Goal: among 10 crystals of space group Imm2, find one with a shear modulus of 89.51 GPa within 3.00 GPa. Each candidate is calculated in turn with PET-MAD-S 1.6 using UPET.

Each candidate's volume per atom, known from earlier calculations, is shown in the table.

```
candidate    volume per atom (Å³)
Zn3Cd2Te4Se                29.823
Mg2Zn3Te4Se                29.121
Al3SbAsP                   24.133
Zn2HgTe2Se                 28.747
In3SbAsP                   29.499
In2MoB2                    15.570
Al2GaP3                    20.437
Ga3SbAsP                   23.803
TaNbTeC                    16.555
Zr2HfCN2                   12.288
```

Guiding the choice is a trend from earlier results for crystals of space group Imm2: those with a larger volume per atom mostly have a lower shear modulus. The first candidate is Zn2HgTe2Se, and its shear modulus comes out as 21.39 GPa. Below target, so the search moves to a smaller volume per atom: TaNbTeC at 16.555 Å³ gives 89.43 GPa. Target reached: TaNbTeC gives 89.43 GPa, close enough to 89.51 GPa, after two runs in all.